Exercise: adjusting the biaxial strain in the (001) plane to set the strain normal to the plane of Al5Ru3Mo3 (Cm)

The task is to find the biaxial strain in the (001) plane at which Al5Ru3Mo3 (Cm) has a strain normal to the plane of 2.515 %, within 0.300 %. The calculations are carried out with PET-OMat-S in UPET. Calculations are possible at -2.4, -1.2, +1.2 and +2.4 %, but not at any setting in between.

The first run, at -1.2 %, gives 1.269 %.

At this stage the value is too low. We know that a crystal that is stretched in a plane usually gets thinner across it, so we move to -2.4 % and obtain 2.538 %.

This result is close enough to the target, so no further runs are needed.